The longitudinal speed of sound of Ru (hcp) depends on the pressure, and the task is to find the setting at which it equals 7.200 km/s within 0.007 km/s. All calculations use PBEsol in VASP 6.6.1. It should be kept in mind that the runs are restricted to the settings 0, 1.5, 3 and 4.5 GPa.

Starting at 1.5 GPa, the calculation returns 7.156 km/s. This falls short of the target. To learn which way the setting has to go, a second run is made at 4.5 GPa, giving 7.248 km/s. A linear estimate from the last two points puts the target at roughly 2.9 GPa. The next run is therefore made at 3 GPa, the nearest available setting, and gives 7.202 km/s. The value now agrees with the target of 7.200 km/s within the tolerance, and the search is complete after three runs.

The table below lists all of the runs described above, in the order in which they were carried out.

| pressure (GPa) | longitudinal speed of sound (km/s) |
|---|---|
| 1.5 | 7.156 |
| 4.5 | 7.248 |
| 3 | 7.202 |